Here the thickness of a film with (11-20) faces is varied until the calculated surface energy of AlGaInN3 (P3m1) lies within 0.002 J/m² of 1.397 J/m². All runs use PBE in VASP 6.6.1. Calculations are limited to a fixed set of settings, namely 4.9, 6.6, 8.2 and 9.9 Å.

Starting at 4.9 Å, the workflow obtains 1.535 J/m².
With the starting setting at the edge of what is available and its result above the target, the search can only proceed in one direction. It moves to 8.2 Å, where the calculation returns 1.391 J/m².
Since the results at 4.9 Å and 8.2 Å bracket the target, the workflow continues at 6.6 Å, which lies between them, and obtains 1.396 J/m².
This meets the target within the allowed tolerance, and the search ends with three runs in total.